# WSiGe (I4mm): reaching a set mean nearest-neighbour distance by adjusting biaxial strain in the (001) plane

This part concerns WSiGe (I4mm). Using PBE calculations in GPAW, I search for the biaxial strain in the (001) plane at which its mean nearest-neighbour distance is 2.6488 Å, give or take 0.0004 Å. My runs are restricted to 0, +0.5, +1 and +1.5 %.

My first calculation was at 0 %. The result is 2.6501 Å.
Since the first value, taken at one end of the available settings, was too high, the remaining candidates all lie on a single side. Next comes +0.5 %, and it gives 2.6488 Å.
This meets the target within the tolerance, so I concluded the search after two runs.